This study searches among 10 crystals of four elements for one with a mean nearest-neighbour distance of 1.8830 Å, to within 0.0300 Å, calculating candidates one by one with PET-OMat-S in UPET 0.3.1. The mean atomic mass of each candidate is known beforehand and appears in the table below.

```
candidate    structure  mean atomic mass (u)
LiFe6SiGe3         R3m                  53.5
Zr3Co3SiGe2        P-6                  69.3
Al2In2BN5          R3m                  36.4
ZnGeCS            P3m1                  45.5
TaNbCN              Cm                  75.0
Ti3VW2N6          Amm2                  53.9
ZnCdGe4O10        Amm2                  39.3
Hf5P2CN2            Cm                  99.4
Cu2HgSnSe4       I-42m                  95.3
TiTaAl3Co3       P-4m2                  60.8
```

Previous work on crystals of four elements indicates that a higher mean atomic mass usually accompanies a larger mean nearest-neighbour distance. This relation helps decide which candidate to try next. The first calculation, for Al2In2BN5, yields a mean nearest-neighbour distance of 1.8444 Å. As the result falls short of the target, we turn to a crystal with a higher mean atomic mass, namely ZnCdGe4O10 (39.3 u), which yields 1.8790 Å. This crystal is therefore the one that was looked for, and the search ends here.